The goal was to identify which of 13 crystals of three elements has an electronic permittivity of 4.27 to within 0.20. For this purpose, the electronic permittivity was calculated with PBE in VASP 6.6.1, one candidate after another.

Values of the band gap for all candidates are available from earlier calculations and are listed below.

```
candidate     structure  band gap (eV)
Na3LiI4           P-43m           3.83
SiGe5N8           F-43m           1.91
Cs2RbCl3         I4/mmm           4.79
NbAsO5           P4/nmm           3.18
KClO3               R3m           5.25
BaSr3F8           Pm-3m           6.51
KTaO3              Amm2           2.16
KNaTe      half-Heusler           2.02
MgSiN2           Pna2_1           3.99
TaInO4             Cmmm           2.40
CaCN2              R-3m           3.58
NaBeAs     half-Heusler           1.62
LuAlN2         I4_1/amd           1.37
```

For crystals of three elements, a larger band gap has mostly been found alongside a lower electronic permittivity in earlier results, which informed the order in which candidates were examined. We began with KClO3, for which the calculation yields 2.30. The value falls short of the target, and we therefore selected Na3LiI4, whose band gap of 3.83 eV is smaller. Its calculation gives 2.71. This is below the target, so we turned to a crystal with a smaller band gap, namely TaInO4 (2.40 eV), which gives 5.01. A straight line through the last two results puts the target at a band gap of about 2.86 eV. Of those left, NbAsO5 comes nearest (3.18 eV), and it gives 4.26. This crystal is therefore the one sought, and the search ended after four runs.